**Which of the crystals that contain hafnium reaches a chosen density**

This section searches 9 crystals that contain hafnium for a density of 8.0 g/cm³, with a tolerance of 0.2 g/cm³. We compute the density of one candidate after another with r2SCAN in the unnamed code. We know the mean atomic mass of all candidates in advance, as the table below shows.

| candidate | mean atomic mass (u) |
|---|---|
| ZrHf2SiC4 (P3m1) | 66 |
| MgSc2HfO6 (P-3m1) | 39 |
| HfB (Cmcm) | 95 |
| HfMo (CsCl type) | 137 |
| HfGeO4 (Cmmm) | 53 |
| Hf2TiVSi4 (Pmm2) | 71 |
| HfTiCN (P4/mmm) | 63 |
| Zr3HfSi4Se2S2 (I4mm) | 66 |
| ZrHfN2 (C2/m) | 74 |

For crystals that contain hafnium, previous results indicate that mean atomic mass and density mostly rise together, so that a higher mean atomic mass points to a higher density. This serves as a guide in the search. The search starts with HfTiCN. Its density is 9.5 g/cm³. We are above the target and move to HfGeO4, whose mean atomic mass of 53 u is lower. This gives 8.0 g/cm³. The result meets the target of 8.0 g/cm³, so this crystal is the one sought.